Which of the point defects in crystals that contain scandium has the wanted defect formation energy

Which of 13 point defects in crystals that contain scandium has a defect formation energy of -2.5 eV, within 0.3 eV? Candidates are calculated one at a time with MACE-MPA-0 in MACE. Earlier calculations already give the outward shift of the neighbours of every candidate, listed below.

| candidate | crystal structure | defect | mean outward shift of neighbours (Å) |
|---|---|---|---|
| Sc3InN4 | I4/mmm | Sc vacancy (site 2 of 2), cell of 31 atoms | 0.1 |
| Sc2AlN3 | Cmcm | Sc vacancy (site 1 of 2), cell of 23 atoms | 0.1 |
| ScInN2 | R-3m | Sc vacancy, +2% biaxial strain in the (0001) plane, cell of 27 atoms | 0.2 |
| Sc3AlN | Pm-3m | N vacancy, cell of 39 atoms | 0.0 |
| YScInN3 | P3m1 | In vacancy (site 2 of 2), cell of 35 atoms | 0.1 |
| ScAlIn4N6 | Cm | Al-on-In antisite (site 3 of 4), cell of 36 atoms | -0.2 |
| LiScO2 | I4_1/amd | O vacancy, cell of 31 atoms | 0.1 |
| ScAg | CsCl type | Sc vacancy, cell of 31 atoms | 0.1 |
| Sc5Al2N7 | C2/m | Al-on-Sc antisite (site 3 of 3), cell of 42 atoms | -0.1 |
| YSc2GaN4 | Pmmm | Ga vacancy, cell of 31 atoms | 0.1 |
| ScHfTaO6 | P4_2nm | Hf vacancy, cell of 35 atoms | 0.2 |
| ScGeBiTe4 | – | Ge-on-Te antisite (next to 3 Bi and 3 Ge), sheet, cell of 28 atoms | -0.2 |
| YSc4N5 | C2/m | Sc vacancy (site 2 of 2), cell of 49 atoms | 0.2 |

Earlier results for point defects in crystals that contain scandium show that those with a larger outward shift of the neighbours mostly have a higher defect formation energy. This guides the choice among the candidates.

A first calculation on the Sc vacancy in ScAg returns 1.9 eV. The result lies above the target, so the search moves to a smaller outward shift of the neighbours. The Al-on-Sc antisite in Sc5Al2N7, at -0.1 Å, gives 1.9 eV. Too high. Next is the Al-on-In antisite in ScAlIn4N6, which has a smaller outward shift of the neighbours (-0.2 Å), giving -2.6 eV. Close enough to -2.5 eV. This crystal is the one, found after three runs.